# Screening crystals that contain germanium for a chosen minimum direct gap

We search 11 crystals that contain germanium for one with a minimum direct gap of 2.70 eV, within 0.03 eV. Each candidate is calculated separately with LDA in FLEUR. Before the calculations, the structures were relaxed with rev-vdW-DF2. The table lists the known mean atomic mass of every candidate.

```
candidate    structure  mean atomic mass (u)
GeSnBi4Te8        C2/m                 146.3
GeBiSb3S7         P3m1                  72.6
Sc2Ge2S5         P-3m1                  43.9
GeSnSe2         Cmc2_1                  87.3
In2Ge2O5         P-3m1                  50.5
GeSnBi4Se8        C2/m                 118.5
MgGeO2            C2/m                  32.2
GeBi2Sb2Te7      P-3m1                 135.6
GeS               Cmcm                  52.3
GeSnBi4S8         C2/m                  91.7
GeSb2Te4           R3m                 118.1
```

Earlier results show a trend for crystals that contain germanium. A higher mean atomic mass usually comes with a smaller minimum direct gap. We choose candidates with this in mind.

1. The first candidate is GeSnBi4Se8. Its minimum direct gap comes out as 0.17 eV.
2. This is too low, so we pick a crystal with a lower mean atomic mass: MgGeO2, at 32.2 u. It gives 2.68 eV.

That is the crystal we were after. The search ends.